Finding the biaxial strain in the (0001) plane at which AlN (wurtzite) reaches a target mean nearest-neighbour distance

At which biaxial strain in the (0001) plane does the mean nearest-neighbour distance of AlN (wurtzite) come to 1.897 Å, within 0.001 Å? This was determined from r2SCAN+D3(BJ) calculations in GPAW 26.7.0. Only the settings -0.5, 0, +0.5 and +1 % are accessible in the present set of runs.

A first calculation at +0.5 % results in 1.891 Å.

At this stage the result was too low. It is known that stretching a crystal usually moves its atoms apart, so +1 % was chosen next, giving 1.897 Å. After two runs, the setting +1 % gives 1.897 Å, which meets the target of 1.897 Å.